# Finding the strain along [100] under uniaxial stress that gives BaTiO3 (P4mm) a chosen volume per atom

The aim is to set the strain along [100] under uniaxial stress so that BaTiO3 (P4mm) reaches a volume per atom of 12.47 Å³, to within 0.01 Å³. Calculations with LDA in GPAW are used for this. Calculations can be run at -2, -1, 0, +1 and +2 %, and at no other setting.

We start at 0 %. The result is 12.37 Å³.
The current value is too low. It is known that stretching a crystal usually gives it more volume. This points towards +2 %, which gives 12.47 Å³.
This is within the tolerance, so the search ends.